This section finds the biaxial strain in the (001) plane that gives TaAlPb2O6 (P4/mmm) an in-plane stress of −1.84 GPa. The tolerance is 0.30 GPa. PBE calculations in VASP are used. Only the settings -1, -0.5, +0.5 and +1 % can be used.

At +0.5 %, the first run gives 1.65 GPa. The current result is too high. It is known that more stretching needs more tensile stress. This points to −1 %, which gives −3.56 GPa. From a straight line through the last two points, the target lies at about −0.50 %. The run at −0.5 % gives −1.73 GPa. This lies within the tolerance. The search stops here, after three runs.